**TiO2 (P3_121): adjusting strain along [1-100] under uniaxial stress to reach a wanted volume per atom**

At what strain along [1-100] under uniaxial stress does the volume per atom of TiO2 (P3_121) come to 19.690 Å³, within 0.006 Å³? Calculations with PBEsol in Quantum ESPRESSO 7.5 will settle this. It is worth stating the constraint explicitly: the only settings available for runs are -0.8, 0, +0.8 and +1.6 %.

We begin at 0 % and obtain 19.649 Å³. The value so far is too low. Since stretching a crystal usually gives it more volume, the next setting should lie on the side this indicates, and so we take +0.8 %, which gives 19.686 Å³. That lies within the tolerance of the target, so the search ends here.